The bulk modulus of crystals that contain sulfur: a targeted search

Which of 11 crystals that contain sulfur has a bulk modulus of 35.3 GPa, within 2.0 GPa? The bulk modulus was calculated for one candidate at a time with PET-MAD-S 1.6+D3(BJ) in UPET 0.3.1.

Values of the volume per atom from earlier calculations are available for all candidates and are shown in the table.

| candidate | volume per atom (Å³) |
|---|---|
| ScAg2BiS4 (P2/m) | 20.54 |
| Al2SeS (P6_3mc) | 23.30 |
| Ga4Tl4Se7S (Pm) | 27.03 |
| KSbS2 (R-3m) | 25.78 |
| CaCu2SiSeS3 (Cm) | 19.79 |
| MgAg2GeTeS3 (Cc) | 23.70 |
| Mo3Se2S4 (Cm) | 18.76 |
| ZnAlPS (R3m) | 19.73 |
| Sb2TeSeS (P2/m) | 27.86 |
| Sn4SeS7 (P3m1) | 23.25 |
| MgCd7Te2Se2S4 (Pm) | 27.66 |

In earlier results for crystals that contain sulfur, crystals with a larger volume per atom have mostly shown a lower bulk modulus. This observation is used to choose among the candidates.

For ZnAlPS, the first candidate, the calculated bulk modulus is 78.9 GPa.

The next candidate is MgCd7Te2Se2S4, selected for its larger volume per atom of 27.66 Å³, since the previous value was too high. Its result is 51.6 GPa.

To lower the result, a candidate with a larger volume per atom is needed. Sb2TeSeS, at 27.86 Å³, gives 36.1 GPa.

Since the value is within the tolerance, this crystal is identified as the one sought, and no further candidates need to be examined.